Goal: the biaxial strain in the (0001) plane where MgTe (wurtzite)'s band gap comes to 3.146 eV, within 0.001 eV. Calculations are done with HSE06 in VASP. The structures come from an earlier relaxation with PBE. We can run the calculation at -1, -0.5, 0, +0.5 and +1 % only.

Start at 0 %. The result is 3.135 eV. This is too low. One run does not show which way to go. So a second run is made at +0.5 %. It gives 3.076 eV. That step went the wrong way. A run at -0.5 %, on the other side, gives 3.146 eV. This is within the tolerance of the target value. We stop here after three runs.

All runs described above are listed here in order.

```
strain (%)	band gap (eV)
0	3.135
0.5	3.076
-0.5	3.146
```